### Finding a target transverse speed of sound among crystals of two elements

Which of 10 crystals of two elements has a transverse speed of sound of 1.46 km/s, within 0.10 km/s? The transverse speed of sound was calculated with PET-OMAD-S in UPET, one candidate at a time.

For reference, here is the mean nearest-neighbour distance of every candidate, taken from previous calculations.

```
candidate           mean nearest-neighbour distance (Å)
LaSn3 (Cu3Au type)                               3.3507
AgMo3 (Cu3Au type)                               2.7906
Li3N (P6_3/mmc)                                  2.0400
Nb2O5 (Pmmn)                                     1.8627
Ta3Mo4 (C2/m)                                    2.7146
Ag3Pd (Cu3Au type)                               2.8302
YSe (rock salt)                                  2.8448
RhRe (P4/mmm)                                    2.6643
NbSi2 (P6_422)                                   2.5709
VCr3 (Fm-3m)                                     2.4608
```

For crystals of two elements, previous calculations suggest a simple rule: where the mean nearest-neighbour distance is larger, the transverse speed of sound is mostly lower. The next candidate is picked accordingly.

1. Starting with YSe, the calculated transverse speed of sound is 2.00 km/s.
2. Too high, so we looked for a larger mean nearest-neighbour distance. The choice is LaSn3, whose mean nearest-neighbour distance is 3.3507 Å, and the result is 1.46 km/s.

This crystal is the one we were looking for, so the search stops here.